This workflow searches 14 crystals that contain magnesium for one whose electronic permittivity equals 4.548 to within 0.200, calculating candidates one after another with PBEsol in the unnamed code. The following table gives the band gap of the candidates, taken from calculations made earlier.

\begin{tabular}{lrr}
\hline
candidate & structure & band gap (eV) \\
\hline
MgAs2O6 & C2/m & 2.454 \\
Mg3ZnSi2O8 & R-3m & 3.655 \\
MgZnGaAgS4 & I-4 & 1.778 \\
MgHfSe3 & R-3 & 1.141 \\
MgZnO2 & Pmc2\_1 & 2.029 \\
MgBe4CdTe6 & P3 & 2.016 \\
Ca2MgSe3 & Cc & 2.864 \\
Mg2Cd2Se3S & Cm & 1.432 \\
KMg2GaS4 & I-42m & 2.604 \\
Ca2MgO3 & P-3m1 & 3.952 \\
Mg2Zn3SeS4 & R3m & 1.665 \\
Mg3ZnTe2Se2 & C2 & 1.946 \\
Mg3SiGe2P3N3 & P31m & 1.417 \\
Mg2AlCuTe4 & I-42m & 1.426 \\
\hline
\end{tabular}

For crystals that contain magnesium, a larger band gap has mostly been found together with a lower electronic permittivity in earlier results. The search uses this to decide which candidate to calculate next.

The search starts with Ca2MgO3, and the calculation gives 3.770.

This is too low, so the next candidate should have a smaller band gap. The choice is Mg3ZnSi2O8, whose band gap is 3.655 eV, and it gives 3.346.

The result for Mg3ZnSi2O8 moved away from the target, against the rule of thumb, which shows that band gap is not all that matters. The search continues. Since the result lies below the target, a crystal with a smaller band gap is taken next: Ca2MgSe3, at 2.864 eV, which gives 4.260.

From the last two points, a linear estimate suggests a band gap of roughly 2.615 eV. The candidate nearest to this is KMg2GaS4, with 2.604 eV, and its result is 4.672.

Since the result lies within the tolerance around the target of 4.548, this crystal is the one sought, and the search is complete.